The aim is to find, among 14 films that contain niobium, one whose density of states near the Fermi level is 0.70 states/eV per atom within 0.04 states/eV per atom. Candidates are done one at a time, with r2SCAN in the unnamed code. The table below gives the mean nearest-neighbour distance of each candidate, taken from earlier calculations.

```json
[
  {"candidate": "TiNb2N3(010)", "crystal structure": "Cmcm", "film": "22.9 Å", "mean nearest-neighbour distance (Å)": 2.16},
  {"candidate": "TaNbC(11-20)", "crystal structure": "P3m1", "film": "7.8 Å", "mean nearest-neighbour distance (Å)": 2.12},
  {"candidate": "ScNb2VB4(010)", "crystal structure": "Amm2", "film": "8.3 Å", "mean nearest-neighbour distance (Å)": 2.04},
  {"candidate": "Ti3Nb3S2O10(010)", "crystal structure": "–", "film": "10 Å, S at the surface", "mean nearest-neighbour distance (Å)": 1.98},
  {"candidate": "NbO(110)", "crystal structure": "Pm-3m", "film": "7.9 Å", "mean nearest-neighbour distance (Å)": 2.06},
  {"candidate": "TaNb(010)", "crystal structure": "Cmmm", "film": "9.3 Å", "mean nearest-neighbour distance (Å)": 2.77},
  {"candidate": "ZrTiNbN3(010)", "crystal structure": "Imm2", "film": "8.8 Å", "mean nearest-neighbour distance (Å)": 2.14},
  {"candidate": "NbWSi(001)", "crystal structure": "–", "film": "10 Å, Si at the surface", "mean nearest-neighbour distance (Å)": 2.61},
  {"candidate": "Nb8Ru(101)", "crystal structure": "I4/mmm", "film": "6.1 Å", "mean nearest-neighbour distance (Å)": 2.62},
  {"candidate": "NbWMo(001)", "crystal structure": "–", "film": "10 Å, Mo at the surface", "mean nearest-neighbour distance (Å)": 2.71},
  {"candidate": "Nb4O5(001)", "crystal structure": "P4_2/nmc", "film": "9.6 Å", "mean nearest-neighbour distance (Å)": 2.05},
  {"candidate": "TiNbMo2(010)", "crystal structure": "Imm2", "film": "4.5 Å", "mean nearest-neighbour distance (Å)": 2.57},
  {"candidate": "NbMo(010)", "crystal structure": "Cmmm", "film": "4.6 Å", "mean nearest-neighbour distance (Å)": 2.59},
  {"candidate": "Nb2Mo3(100)", "crystal structure": "C2/m", "film": "19.4 Å", "mean nearest-neighbour distance (Å)": 2.68}
]
```

For films that contain niobium, earlier results link mean nearest-neighbour distance and density of states near the Fermi level. A larger mean nearest-neighbour distance usually comes with a higher density of states near the Fermi level. The next candidate is chosen on this basis.

The search starts with TiNbMo2(010), whose density of states near the Fermi level is 1.31 states/eV per atom.

The result is above the target, so a crystal with a smaller mean nearest-neighbour distance comes next. This is Nb4O5(001), with 2.05 Å. Its result is 0.35 states/eV per atom.

By a straight line through the last two results, the target lies near a mean nearest-neighbour distance of 2.24 Å. TiNb2N3(010) comes closest among the rest (2.16 Å) and gives 0.40 states/eV per atom.

After three runs, the search stops here. The wanted crystal should have a mean nearest-neighbour distance from 2.16 Å to 2.57 Å. This follows from the results so far and the search rule. No remaining candidate lies in that window. The closest result was for TiNb2N3(010), with 0.40 states/eV per atom.